To determine the biaxial strain in the (100) plane that gives SiGeO4 (Cc) a density of 3.018 g/cm³ (within 0.010 g/cm³), I performed calculations with rigid-ion Morse in LAMMPS. The available data are limited to the settings -1, 0, +1 and +2 %.

At −1 %, the starting point, the result is 3.079 g/cm³. It is known that stretching a crystal usually lowers its density. With the current value too high, this points me towards +1 %, where the result is 2.941 g/cm³. A linear estimate from the last two results places the target near −0.1 %. I therefore ran at 0 %, the closest setting available, which gives 3.014 g/cm³. That is close enough to 3.018 g/cm³, and the search is complete.